At which pressure does the effective hole mass of CO2 (Cmce) come to 2.19 mₑ, within 0.05 mₑ? Calculations with HISS in the unnamed code answer this. Structural relaxation was done in advance with HSE06+D3, and these calculations start from the relaxed structures. Only the settings 0, 2, 4 and 8 GPa can be used for the calculations.

The first run, at 0 GPa, gives 2.88 mₑ. The starting setting sat at the edge of what is available, and the value it produced is too high. That leaves only settings on one side. Running 2 GPa next gives 2.30 mₑ.

That step was in the right direction but too short. We go further, to 4 GPa, which gives 2.07 mₑ. Between 2 GPa and 4 GPa, two adjacent settings, the result passes through 2.19 mₑ, yet neither setting lands within the tolerance. The closest result is 2.30 mₑ, from 2 GPa. A linear estimate places 2.19 mₑ at roughly 3.0 GPa.